**Exercise: finding a wanted effective electron mass among single layers**

We are given 10 single layers. We look for one whose effective electron mass equals 1.27 mₑ to within 0.03 mₑ. Each candidate is calculated separately with PBEsol in FLEUR MaX-R8.1. Before these calculations, all structures had been relaxed with r2SCAN.

Earlier calculations give the minimum direct gap of each candidate. The table below lists these values.

\begin{tabular}{lr}
\hline
candidate & minimum direct gap (eV) \\
\hline
CdCl2 & 3.89 \\
CaI2 & 4.36 \\
GaInSe2 & 1.56 \\
ScGeBiS4 & 1.33 \\
GaInS2 & 1.95 \\
BaSb2Te4 & 1.17 \\
CdI2 & 2.62 \\
GaInTe2 & 1.31 \\
PdS2 & 1.65 \\
AlCl3 & 5.56 \\
\hline
\end{tabular}

For single layers, earlier results link the minimum direct gap to the effective electron mass. A larger minimum direct gap mostly comes with a larger effective electron mass. The search follows this trend.

Step 1: calculate PdS2. The result is 0.75 mₑ. The last result lies below the target. We pick CdCl2, since its minimum direct gap of 3.89 eV is larger. Its result is 0.46 mₑ. For CdCl2, the value went the wrong way. So the minimum direct gap does not fully determine the outcome. The search goes on. We are below the target. We therefore move to a larger minimum direct gap. The candidate AlCl3 has 5.56 eV and gives 1.28 mₑ. The tolerance is met. We have found the crystal after three runs.